Which of 12 crystals that contain yttrium has a minimum direct gap of 1.029 eV, within 0.100 eV? Candidates were calculated one at a time using PBE in SIESTA.

The formation energy of each candidate was already known from earlier calculations and is listed below.

```
candidate          formation energy (eV/atom)
Y4N3F3 (C2)                           -2.6158
YNbO4 (P-4m2)                         -3.0172
Y2ScInN4 (I4/mmm)                     -1.4120
Y2MgS4 (P-6m2)                        -1.8059
YSc2In2N5 (Immm)                      -1.1427
YScIn2N4 (Cm)                         -0.9130
YScO3 (Pnma)                          -3.7140
Y4CdAs4S (R3m)                        -0.9839
YSc2In2N5 (Imm2)                      -1.1534
LuYMgO4 (I4mm)                        -3.1092
Y2AlGaIn2N6 (Pm)                      -0.7265
La2LuYO6 (Pm)                         -3.5911
```

Previous results for crystals that contain yttrium had shown that a higher formation energy was mostly accompanied by a smaller minimum direct gap, and the next pick was based on this.

The initial candidate, Y2MgS4, yielded a minimum direct gap of 1.856 eV. To bring the value down, a higher formation energy was needed. YSc2In2N5 (Immm), at -1.1427 eV/atom, was calculated and returned 1.009 eV. The requirement was met, and no further crystals were examined.